Among 15 crystals that contain sodium, a crystal with a maximum zone-centre phonon frequency without LO shift of 283 cm⁻¹, within 30 cm⁻¹, was sought. Candidates were calculated one after another using PBE in SIESTA 5.4.2.

For each candidate, the mean atomic mass was known beforehand:

| candidate | mean atomic mass (u) |
|---|---|
| NaRhO2 (R-3m) | 39 |
| Na6LiAuS4 (C2/m) | 39 |
| NaAu2 (cubic Laves) | 139 |
| Na2TaNbO6 (R-3) | 42 |
| NaSn2 (Fd-3m) | 87 |
| NaCrS2 (R-3m) | 35 |
| NaLiSiH6 (F-43m) | 7 |
| Na6ZnGa2 (R-3m) | 38 |
| NaCuO (half-Heusler) | 34 |
| NaZn2TlF6 (Pmm2) | 47 |
| NaHgP (P6_3mc) | 85 |
| NaLiNb2O4 (P-3m1) | 35 |
| Na4PtO4 (I4/m) | 39 |
| NaCdP (P6_3mc) | 55 |
| Na2MoSnO6 (R-3) | 36 |

Candidates were picked using a trend seen in earlier results for crystals that contain sodium, where those with a higher mean atomic mass mostly showed a lower maximum zone-centre phonon frequency without LO shift. The search began with NaLiNb2O4, whose maximum zone-centre phonon frequency without LO shift came out as 677 cm⁻¹. The value was too high. The search moved to a higher mean atomic mass with NaCdP (55 u), which gave 273 cm⁻¹. With a result within the tolerance around the target of 283 cm⁻¹, this crystal was taken as the match after two runs.